For TiTaSi4 (Amm2), the volume per atom depends on strain along [010] under uniaxial stress. Which value gives 14.50 Å³, within 0.01 Å³? MACE-MPA-0 calculations in MACE decide. For this search, the available settings are -0.5, 0, +0.5 and +1 %. Values in between cannot be calculated.

We start at 0 %. The result is 14.46 Å³.

Here the result is too low. It is known that stretching a crystal usually gives it more volume. Following this, we try +0.5 %. It yields 14.50 Å³.

It meets the tolerance. In total the search took two runs.